For Ca3SbN (Pm-3m), I look for the share of Ca replaced by Sr at which the bulk modulus comes to 62.3 GPa, within 0.6 GPa, using PBEsol in Quantum ESPRESSO 7.5. The available runs cover 0, 33.3, 66.7 and 100 %, with nothing in between.

My first run is at 100 %. It gives 50.6 GPa. A value below the target came from the very first run, which used an extreme setting. Only the settings on the opposite side are left, and 33.3 % is tried next, giving 57.9 GPa. That is the right direction, but not yet far enough. At 0 %, further on, I get 62.5 GPa. That result is close enough to 62.3 GPa, and the search ends after three runs.